To find the biaxial strain in the (001) plane at which Nb6AuPt (Pm-3) has a volume per atom of 17.240 Å³ (within 0.030 Å³), I ran a series of PBE calculations in VASP 6.6.1. Please keep in mind that only -2.4, -1.6, -0.8 and 0 % can be computed. Intermediate settings are not accessible.

At 0 %, the calculation gives 17.648 Å³. At this point the result is too high. It is known that stretching a crystal usually gives it more volume, so the search moves to −0.8 %. This gives 17.447 Å³.

Drawing a straight line through the two most recent points puts the target near −1.62 %, so the next run is at −1.6 %, the closest setting available, and it yields 17.249 Å³. This meets the target within the tolerance. The search is complete after three runs.

For completeness, the runs are listed here in the order in which they were done.

```
strain (%),volume per atom (Å³)
0,17.648
-0.8,17.447
-1.6,17.249
```